## A wanted lattice parameter a for FePb2BiO6 (Fm-3m): finding the right pressure

For FePb2BiO6 (Fm-3m), a lattice parameter a of 8.1583 Å is wanted, with a tolerance of 0.0070 Å. The pressure is changed from run to run, and the lattice parameter a is calculated each time with MACE-MPA-0 in MACE 0.3.16. Calculations can be run only at the following settings: 0, 2.5, 5 and 7.5 GPa.

First, the calculation is run at 0 GPa, giving 8.2643 Å.

So far the result is too high. It is known that pressure usually shortens the lattice parameters. Accordingly, 5 GPa is tried next, and 8.1778 Å is obtained.

The direction of the last step was correct, but a larger change is needed. The calculation is therefore repeated at 7.5 GPa, and 8.1415 Å is found.

The search ends here without success. Between 5 GPa and 7.5 GPa there is no further setting, and the target of 8.1583 Å is passed somewhere between their results, yet both lie outside the tolerance. 7.5 GPa gives the nearest value, 8.1415 Å. Interpolating linearly, about 6.3 GPa would be needed.